We want the pressure at which B3AsP2 (Pmm2) has a band gap of 1.285 eV, give or take 0.007 eV. The runs below use TASK in VASP. Before these calculations, the structures had been relaxed with a different method, PBEsol. The choice is limited to 0, 4, 8 and 16 GPa, so any answer has to be one of those.

A first calculation at 16 GPa comes out at 1.218 eV. The first run already used the setting at the end of the range, and the value came out too low. That leaves only the settings on one side to try, so the next run was 4 GPa. It gave 1.323 eV. Fitting a straight line to the last two runs suggests 8.3 GPa. The closest setting on offer is 8 GPa, and the result is 1.285 eV. That meets the target within the tolerance, and the search ends here.